For Cs2SnI5Br (I4mm), the biaxial strain in the (001) plane is sought at which the volume per atom equals 42.4 Å³ to within 0.1 Å³. The volume per atom is calculated with PBEsol using GPAW. The accessible settings are limited to -1.2, 0, +1.2 and +2.4 %, and the answer is therefore confined to these values.

The series began at 0 %, with a result of 41.9 Å³.

Since the value so far is too low and stretching a crystal usually gives it more volume, the search continued with +1.2 %. This run gave 42.4 Å³.

The target is thus met within the tolerance, and the search concludes.